The pressure at which AlCo (CsCl type) attains a volume per atom of 10.977 Å³, within 0.040 Å³, is sought through calculations with r2SCAN in the unnamed code. The runs are restricted to 0, 5, 10 and 15 GPa.

Initially, at 0 GPa, the value is 11.251 Å³.

It is known that pressure lowers the volume per atom. As the value obtained so far is too high, 5 GPa is chosen next and yields 10.984 Å³. The result matches the target of 10.977 Å³ within the tolerance, so the search ends after two runs.